At which biaxial strain in the (0001) plane does the minimum direct gap of Y2Ga3InN6 (P31m) come to 1.42 eV, within 0.02 eV? Calculations with PBEsol in CP2K 2026.2 answer this. Results are available for -3, -2, -1 and 0 %, and nowhere in between.

At 0 %, the starting run gives 1.22 eV. Starting from an end of the range produced a value that was too low, so all remaining candidates lie on one side. Next in line is -2 %, with a result of 1.43 eV. Since this lies within the tolerance of the target, no further runs are needed.